To locate the share of As replaced by P that brings the lattice parameter a of CoNiAs2 (Pmma) to 4.927 Å (tolerance 0.005 Å), we carried out a series of PBEsol calculations with GPAW. Calculations are available only at the following settings: 0, 25, 50, 75 and 100 %.

An initial calculation at 100 % yields 4.813 Å. A value below the target at the limiting setting restricted the search to the settings on the opposite side. Accordingly, 75 % was chosen for the second run, and it gave 4.863 Å. From a linear estimate based on the last two runs, the target should be reached near 43 %. The run at 50 %, the nearest available setting, gives 4.916 Å. Since the last step was in the correct direction but insufficient, we continued to 25 %, which gives 4.929 Å. This lies within the tolerance of the target value, and the search therefore stops here. The exact target of 4.927 Å corresponds, by interpolation between the runs, to about 28.8 %.

The following table gathers the runs described above, arranged in the order in which they were made.

```
share replaced (%)  a (Å)
100                 4.813
75                  4.863
50                  4.916
25                  4.929
```